Using GPAW with r2SCAN, we search for the pressure at which Hf3SnO8 (P-4m2) has a minimum direct gap of 3.42 eV, to within 0.01 eV. Runs can be done at 0, 2, 4 and 6 GPa, but not at any setting in between or beyond.

A first calculation at 0 GPa yields 3.36 eV. Starting at one end of the range gave a value below what we want. From here the search can only go one way, so we try 4 GPa. The result is 3.48 eV.

From a straight line through the two latest results, the target should be reached at about 2.0 GPa. Running at 2 GPa, the nearest option, gives 3.42 eV. That falls close enough to 3.42 eV, and the search is done.